For SrTe (rock salt), we look for the pressure at which the minimum direct gap comes to 3.42 eV, within 0.01 eV. Each run is a calculation with G0W0@PBE in ABINIT. These calculations start from structures that had been relaxed with PBEsol, not with the method used for the values themselves. Calculations are available only at the following settings: 0, 0.5, 1 and 2 GPa.

The first run, at 0 GPa, gives 3.57 eV. Since the first run already sat at one end of the range of settings and its value was too high, the remaining candidates all lie on one side of it. Of these, 1 GPa comes next, and it gives 3.50 eV. Taking the last two runs and joining them with a straight line, we expect the target at roughly 2.14 GPa. The closest available setting, 2 GPa, gives 3.43 eV. The search therefore ends after three runs, since the result is within the tolerance.